**The volume per atom of Al4Sb3P (P-43m) as a function of biaxial strain in the (001) plane**

We ask at which biaxial strain in the (001) plane the volume per atom of Al4Sb3P (P-43m) reaches 26.13 Å³, within 0.04 Å³, and answer with PET-OMat-S+D3(BJ) calculations in UPET 0.3.1. Runs are available at -3, -2, -1 and 0 % and at no other setting.

At 0 %, the first calculation yields 26.64 Å³. The value so far is too high. Since stretching a crystal usually gives it more volume, the search moves to -1 %, which gives 26.38 Å³. A straight line through the two latest points meets the target near -2.0 %. At -2 %, the closest available setting, we obtain 26.12 Å³. With this the search reaches 26.13 Å³ within the tolerance and stops.